## Tuning the mean nearest-neighbour distance of NbMoN2 (P-3m1) through the biaxial strain in the (11-20) plane

My goal was a mean nearest-neighbour distance of 2.215 Å for NbMoN2 (P-3m1), within 0.001 Å, by adjusting the biaxial strain in the (11-20) plane. I did the calculations in CP2K at the PBE level. Runs are possible only at 0, +1, +2 and +3 %.

At 0 %, the first result was 2.206 Å. The value so far was too low. Since stretching a crystal usually moves its atoms apart, I knew which side to go to, and the next run at +1 % gave 2.215 Å. This meets the target of 2.215 Å within the tolerance, and I ended the search after two runs.